Using PBEsol in VASP, we look through 8 crystals of space group P-6 one by one for a net spin moment per atom of 1.2 μB, within 0.1 μB. The crystal structures were relaxed beforehand with PBE. From previous calculations, the density of states near the Fermi level of each candidate is as follows.

| candidate | DOS within 0.2 eV of the Fermi level (states/eV per atom) |
|---|---|
| Ba2CuSe3 | 0.800 |
| Mn3Ni3BiP2 | 0.746 |
| Mn3Pt3SbP2 | 0.497 |
| Mn3Ni3SbP2 | 0.729 |
| Mn3Ni3GeP2 | 0.605 |
| Ti3Co3SiGe2 | 0.817 |
| Ba2CuS3 | 0.693 |
| Mn3Ni3AsP2 | 0.684 |

The choice is guided by earlier results for crystals of space group P-6, in which candidates with a higher density of states near the Fermi level mostly have a smaller net spin moment per atom.

We start with Mn3Ni3SbP2, which gives 0.8 μB.

Too low, then, so we look for a lower density of states near the Fermi level and pick Mn3Ni3GeP2 (0.605 states/eV per atom). The result is 0.9 μB.

The result is too low. Choosing a lower density of states near the Fermi level, we take Mn3Pt3SbP2, whose density of states near the Fermi level is 0.497 states/eV per atom, and get 1.2 μB.

The result meets the target of 1.2 μB, so this is the crystal we wanted.